This memo tracks a search on Al8Ga2Sb5AsP4 (C2). The biaxial strain in the (001) plane is varied until the density is 3.922 g/cm³ within 0.006 g/cm³. All runs use r2SCAN in VASP 6.6.1. The run grid is fixed at -1, 0, +1 and +2 %. Points between these settings cannot be run.

At 0 %, the first calculation gives 3.878 g/cm³. It is known that stretching a crystal usually lowers its density. The value is too low, so -1 % is the next setting. It gives 3.921 g/cm³. This falls within the tolerance, and the search is done.